The target is a Young's modulus of 118 GPa, within 4 GPa. The candidates are 11 crystals that contain silver. Each is calculated in turn with PBEsol in the unnamed code.

The formation energy of every candidate is known from earlier calculations. It is shown below.

```
candidate      structure  formation energy (eV/atom)
CuAg2SeC3S2N3         Cm                      0.2785
CuAg             WC type                      0.1378
Cu5Ag             P4/mmm                      0.0543
Li3Ag5O4            C2/m                     -0.6993
AlCu2Ag            P-3m1                     -0.0151
AlNiAg              I4mm                     -0.2588
ZrInAgTe3         P2_1/m                     -0.5053
AlAgSiSe4            I-4                     -0.5114
Cu2AgRu             P3m1                      0.2894
LaGa2Ag3O6          C2/m                     -1.5155
CaMgGaAgSe4          I-4                     -0.9198
```

For crystals that contain silver, formation energies and Young's moduli mostly rise together in earlier results. So a higher formation energy points to a higher Young's modulus. The choice follows this rule. We start with LaGa2Ag3O6. The result is 103 GPa. The value falls short of the target. We pick a higher formation energy. CaMgGaAgSe4 has -0.9198 eV/atom and yields 25 GPa. CaMgGaAgSe4 did not behave as expected. Its value moved away from the target. The formation energy alone does not decide the result. We continue. Because the last result is too low, Cu5Ag is chosen next for its higher formation energy, 0.0543 eV/atom. It yields 134 GPa. A straight line through the last two results puts the target at a formation energy of about -0.0887 eV/atom. Among those left, AlCu2Ag comes nearest, at -0.0151 eV/atom. It gives 120 GPa. This crystal is the one we were looking for. The search ends.